**Searching crystals with the cubic perovskite structure for a target minimum direct gap**

The target is a minimum direct gap of 2.804 eV, within 0.200 eV. There are 10 crystals with the cubic perovskite structure to choose from. Candidates are calculated one by one, using PBE+D3(BJ) in CP2K.

Earlier calculations give the mean nearest-neighbour distance of each candidate. The table lists them.

| candidate | mean nearest-neighbour distance (Å) |
|---|---|
| CsPbI3 | 3.432 |
| KMgF3 | 2.176 |
| CsPbCl3 | 3.068 |
| NaMgF3 | 2.125 |
| LaAlO3 | 2.053 |
| CsCaF3 | 2.470 |
| RbMgF3 | 2.220 |
| CsPbBr3 | 3.212 |
| CsMgF3 | 2.290 |
| CsCaH3 | 2.478 |

For crystals with the cubic perovskite structure, earlier results link two properties. When the mean nearest-neighbour distance is larger, the minimum direct gap is mostly smaller. The search follows this trend.

1. The first calculation is for CsCaF3. It gives a minimum direct gap of 7.035 eV.
2. Too high. The next candidate needs a larger mean nearest-neighbour distance. That is CsPbBr3, at 3.212 Å. Its result is 1.542 eV.
3. The last two results define a straight line. That line meets the target at a mean nearest-neighbour distance near 3.042 Å. So CsPbCl3 is next, at 3.068 Å. It yields 1.993 eV.
4. The result is below the target. A crystal with a smaller mean nearest-neighbour distance is needed. CsCaH3 has a mean nearest-neighbour distance of 2.478 Å, and it gives 3.170 eV.

The search ends here without a match. The results so far and the guiding rule place the wanted mean nearest-neighbour distance between 2.478 Å and 3.068 Å. No untried candidate falls in that range. The closest result came from CsCaH3, with 3.170 eV.